Which of 11 films with (100) faces has an ionisation energy of 5.94 eV, to within 0.10 eV? To answer this, the ionisation energy is calculated candidate by candidate with SCAN, using VASP 6.6.1. The structures used here were not relaxed in the present calculations but had previously been relaxed with PBEsol. The table below gives, for each candidate, the band gap obtained in earlier calculations.

```
candidate,crystal structure,film,band gap (eV)
In3As2P(100),Imm2,8.5 Å,1.25
KIO3(100),P2_1/m,8.3 Å,3.82
OsSbSe(100),P2_1/c,11.7 Å,0.22
NbNO(100),I4_1md,7.8 Å,1.80
ZrO2(100),–,"8 Å, O at the surface",4.04
Ga3Sb2As(100),I-4m2,4.2 Å,0.84
Mg4ZnO5(100),C2/m,12.9 Å,0.47
CsCNO(100),Pnma,11.7 Å,4.96
GaInO3(100),C2/m,19.0 Å,2.32
Mg3H2Cl4(100),–,"7 Å, Cl at the surface",5.05
GaPO4(100),I-4,9.9 Å,3.73
```

For films with (100) faces, earlier results indicate that a larger band gap mostly comes with a higher ionisation energy, so the next candidate is picked accordingly.

The calculation for Mg3H2Cl4(100), the first candidate, yields 7.78 eV.

The result is above the target, so we continue with GaInO3(100), a candidate with a smaller band gap (2.32 eV), and obtain 7.02 eV.

To bring the value down toward the target, a crystal with a smaller band gap is chosen next: Ga3Sb2As(100), at 0.84 eV, which gives 4.91 eV.

The straight line through the last two results hits the target near 1.56 eV in band gap. Of the crystals left, NbNO(100) is nearest, with 1.80 eV. It comes out at 6.63 eV.

From the last two results on a straight line, the target lies at about 1.41 eV in band gap. The run on In3As2P(100) (1.25 eV) gives 5.20 eV.

In total, five runs were carried out, and the search ends without locating the wanted crystal. From the trend in the results and the guiding rule, its band gap ought to lie between 1.25 eV and 1.80 eV, but the remaining candidates all fall outside this window. The nearest value found belongs to NbNO(100) and amounts to 6.63 eV.